We sought the pressure at which the maximum atomic spin moment of CdFe4PbB4 (Cmmm) reached 1.214 μB to within 0.009 μB, using PBE calculations in CP2K. The search was limited to the settings for which runs were possible, namely 0, 4, 8 and 16 GPa.

Starting at 0 GPa, we obtained 1.389 μB. Because the first run, at an extreme setting, already gave a value that was too high, the search could only move in one direction. 4 GPa came next and gave 1.320 μB.

A linear estimate from the last two runs put the target near 10.1 GPa, so we ran at 8 GPa, the closest setting available. It gave 1.274 μB. From a straight line through the last two points, the target lay at about 13.2 GPa. The run at 16 GPa, the nearest setting, gave 1.211 μB. It was within the tolerance, so the search stopped there.